# Tuning the density of VPt (Pmma) by strain along [010] under uniaxial stress

Target: density of VPt (Pmma) at 14.692 g/cm³ ± 0.010 g/cm³. Variable: strain along [010] under uniaxial stress. Method PBEsol, program CP2K 2026.2. Runs are available only at -1.6, -0.8, 0, +0.8 and +1.6 %.

Start at +0.8 %. Result: 14.723 g/cm³. Value so far is too high. Since stretching a crystal usually lowers its density, the next setting is +1.6 %, which gives 14.656 g/cm³. Search ends without a match. The target, 14.692 g/cm³, falls between the results for the adjacent settings +0.8 % and +1.6 %, and both miss the tolerance. +0.8 % comes closest with 14.723 g/cm³. A straight line between them crosses the target near +1.17 %.